The question was at which biaxial strain in the (001) plane the in-plane stress of LaYGa4Pt4 (P4mm) reaches −1.57 GPa, within 0.20 GPa. We answered it with PBEsol calculations in the unnamed plane-wave code. Calculations could be set up at -2, -1, +1 and +2 % and at no other settings.

Starting at +2 %, we obtained 0.99 GPa. Because more stretching needs more tensile stress and the last result was too high, the next setting followed directly: −1 %. Its run gave −1.46 GPa. That result met the target of −1.57 GPa, and no further runs were made.